The question is which of 12 crystals of space group I4/mmm has a mean nearest-neighbour distance equal to 2.436 Å to within 0.030 Å. Candidates are calculated one after another with r2SCAN, using VASP 6.6.1. Known values of mean atomic mass for all candidates:

| candidate | mean atomic mass (u) |
|---|---|
| Nd2CuO4 | 59 |
| NiAg3 | 96 |
| Ag3Sn | 111 |
| YSc2InN4 | 44 |
| Zr2Ta3C5 | 79 |
| LuMn2Si2 | 68 |
| Hf2Ag | 155 |
| KAgO | 54 |
| Na5Cd2As3 | 56 |
| MgIn2O4 | 45 |
| Zr2Hf3O10 | 59 |
| NiIr2Si6 | 68 |

Selection rule, valid for crystals of space group I4/mmm: a higher mean atomic mass mostly indicates a larger mean nearest-neighbour distance, according to earlier results.

The search begins with NiAg3, which gives 2.791 Å.

The value is too high. Nd2CuO4, with its lower mean atomic mass of 59 u, is calculated next and yields 2.166 Å.

From a linear estimate, the target corresponds to a mean atomic mass near 75 u. Zr2Ta3C5, with 79 u, is the nearest remaining choice and gives 2.230 Å.

Search terminated without result. From the results so far and the search rule, the sought crystal should have a mean atomic mass between 79 u and 96 u. None of the untried candidates falls in this interval. Closest value obtained: 2.230 Å, for Zr2Ta3C5.